**The density of In3Se2S (Cm) as a function of the biaxial strain in the (100) plane**

At which biaxial strain in the (100) plane does the density of In3Se2S (Cm) come to 5.449 g/cm³, within 0.010 g/cm³? This question is answered here with LDA calculations in CP2K 2026.2. Only the settings -1, 0, +1 and +2 % were available for the runs.

At +2 %, the first calculation gives 5.297 g/cm³.

Physics gives a clear hint here: stretching a crystal usually lowers its density. With the value too low, the next setting to try was 0 %, and it produced 5.445 g/cm³. This is close enough to the target of 5.449 g/cm³, so the search ended after two runs.